At which thickness of a film with (10-10) faces the mean nearest-neighbour distance of AlAgO2 (P6_3/mmc) comes to 1.932 Å, within 0.002 Å, is settled here by calculations with PET-MAD-S 1.6 in UPET. Within this work, runs are possible at 5, 7.5, 10 and 12.5 Å and at no other settings.

First, 5 Å is tried, giving 1.903 Å.

Because the opening run already used the outermost setting and came out too low, the search could move in one direction only. The next run used 7.5 Å, with the result 1.931 Å.

Since this result is close enough to the target of 1.932 Å, the search ends.